### Search over biaxial strain in the (001) plane for a target volume per atom of KNbO3 (cubic perovskite)

Goal: a volume per atom of 13.01 Å³ (tolerance 0.02 Å³) for KNbO3 (cubic perovskite), by adjusting the biaxial strain in the (001) plane. Method: PET-OMAD-S in UPET 0.3.1. I can only run calculations at the following settings: 0, +0.75, +1.5 and +2.25 %.

I started at 0 % and obtained 12.69 Å³. At this point the result is too low. I know that stretching a crystal usually gives it more volume, so the next setting to try is +1.5 %. It gave 13.00 Å³. The result lies within the tolerance of the target, so no further runs are needed.